Screening of point defects in crystals that contain yttrium for a target maximum gap near the Fermi level

The aim was to identify, among 13 point defects in crystals that contain yttrium, a crystal whose maximum gap near the Fermi level equals 4.803 eV to within 0.100 eV. Calculations at the PBEsol level were run with GPAW for one candidate at a time.

The distance to the site's neighbours of each candidate is known from earlier calculations and is listed below.

| candidate | crystal structure | defect | mean distance to neighbours (Å) |
|---|---|---|---|
| YPtSb | half-Heusler | 12.5% Ge | 2.780 |
| Y2ScInO6 | R3 | 25% Zn | 2.158 |
| YVO4 | I4_1/amd | Ti-doped, cell of 36 atoms | 1.802 |
| NaLiY2S4 | C2/m | 25% Hf | 2.582 |
| YF3 | ReO3 type | Mn-doped, cell of 32 atoms | 2.000 |
| LiYSe2 | R-3m | 25% Zr | 2.731 |
| YAl3O6 | R3 | 8.33% Ge | 2.070 |
| Y2PF3 | Cmmm | C-doped, cell of 24 atoms | 2.529 |
| LaYAl2O6 | R32 | Cd-doped, cell of 40 atoms | 2.144 |
| YNbO4 | P2/c | W-doped, cell of 24 atoms | 1.897 |
| Y2Si2O7 | C2/m | 25% Al | 1.763 |
| Y2Ti2O7 | Fd-3m | Se-doped, cell of 44 atoms | 2.609 |
| YInSe2S | – | 14.3% Ca, sheet | 2.663 |

Among point defects in crystals that contain yttrium, a larger distance to the site's neighbours has mostly been found together with a smaller maximum gap near the Fermi level in earlier results. The choice of the next candidate is guided by this.

The first candidate was NaLiY2S4 with 25% Hf, for which a maximum gap near the Fermi level of 1.679 eV was obtained. The value falls short of the target. Accordingly, Y2Si2O7 with 25% Al, whose distance to the site's neighbours is smaller at 1.763 Å, was calculated next and yielded 4.742 eV. The target of 4.803 eV is thus met within the tolerance, and the search is concluded after two runs.